To find the share of Ni replaced by Pt at which AlNi3 (Cu3Au type) has a density of states near the Fermi level of 0.828 states/eV per atom (within 0.020 states/eV per atom), I ran a series of PBEsol calculations in VASP. It should be said that the calculations are restricted to 0, 16.7, 50, 83.3 and 100 %.

At 100 %, the calculation gives 0.578 states/eV per atom. With the first run at the end of the available range giving a value that is too low, all remaining settings lie on one side of it. Of these, 50 % is tried next and gives 0.823 states/eV per atom. This meets the target within the tolerance. The search is complete after two runs.